Find, among 12 crystals that contain arsenic, one with a minimum direct gap of 5.6 eV within 0.1 eV. Each candidate is calculated in turn with rSCAN in VASP. Structures: relaxed with PBE before the calculations reported here. The candidates, with their known mean atomic mass:

<table>
<tr><th>candidate</th><th>structure</th><th>mean atomic mass (u)</th></tr>
<tr><td>Ga4InAs4P</td><td>Cm</td><td>72.4</td></tr>
<tr><td>Al3Ga2As5</td><td>I-4m2</td><td>59.5</td></tr>
<tr><td>Al5As3P2</td><td>R3m</td><td>42.2</td></tr>
<tr><td>Ga2AsP</td><td>R3m</td><td>61.3</td></tr>
<tr><td>Al2In3BAs6</td><td>Cm</td><td>71.6</td></tr>
<tr><td>Cs2CuAsBr6</td><td>Fm-3m</td><td>88.4</td></tr>
<tr><td>Al4Sb3As</td><td>P3m1</td><td>68.5</td></tr>
<tr><td>Al6Sb2As3P</td><td>P3m1</td><td>55.1</td></tr>
<tr><td>Al3Ga2As5</td><td>R3m</td><td>59.5</td></tr>
<tr><td>AlGa2Sb2As</td><td>Imm2</td><td>80.8</td></tr>
<tr><td>AlGa2SbAs2</td><td>Imm2</td><td>73.0</td></tr>
<tr><td>NaLiAs2F12</td><td>R-3m</td><td>25.5</td></tr>
</table>

Earlier results for crystals that contain arsenic show that a higher mean atomic mass mostly goes with a smaller minimum direct gap. This guides the choice.

Calculating Al6Sb2As3P first yields a minimum direct gap of 0.8 eV. Since the value is too low, NaLiAs2F12 follows, its mean atomic mass being lower at 25.5 u. It yields 5.6 eV. This is the one looked for. It agrees with 5.6 eV within the tolerance.